Calculations with AM05, performed in SIESTA 5.4.2, are used to locate the strain along [110] under uniaxial stress at which SiO2 (rutile) has a band gap of 5.39 eV, within 0.02 eV. The atomic positions and cell shapes come from a prior relaxation at the PBEsol level. Calculations are available only at the following settings: -3.6, -2.4, -1.2 and 0 %.

Starting at 0 % gives a value of 5.23 eV. The search began at the very edge of the available settings, and that first result fell short. The next step was therefore -2.4 %, and it produced 5.42 eV.

The target lies between the results at -2.4 % and 0 %, so the next run is at -1.2 %, between the two. It gives 5.34 eV. Between the neighbouring settings -2.4 % and -1.2 %, the results straddle 5.39 eV, and neither is close enough to count as a success. Of the two, -2.4 % comes nearer, giving 5.42 eV. A linear estimate places the target at roughly -1.9 %.